How the biaxial strain in the (0001) plane was adjusted to set the density of MoC (WC type)

Our goal was a density of 8.848 g/cm³, within 0.020 g/cm³, for MoC (WC type). The question was which biaxial strain in the (0001) plane gave this, and we found out by calculation with SCAN in GPAW. We could only run calculations at -0.75, 0, +0.75 and +1.5 %, so we limited the search to these settings.

We started at 0 % and got 8.729 g/cm³. At this point the value was too low. We knew that stretching a crystal usually lowers its density, so we chose −0.75 % as the next setting, on the side that this pointed to. It gave 8.835 g/cm³. That was close enough, and the search ended here.